### Finding the share of Sc replaced by In that gives ScN (rock salt) a chosen lattice parameter a

At which share of Sc replaced by In does the lattice parameter a of ScN (rock salt) reach 4.508 Å, within 0.008 Å? Calculations with r2SCAN in VASP 6.6.1 answer this. The search is limited to the settings 0, 33.3, 66.7 and 100 %, since runs are possible there and nowhere else.

The first run, at 66.7 %, gives 4.617 Å. The value is too high. With only one run the direction is unknown, so the next run is at 100 %. It gives 4.662 Å. The value moved in the wrong direction. A run on the opposite side, at 0 %, gives 4.510 Å. That lies within the tolerance around the target of 4.508 Å. The search stops here.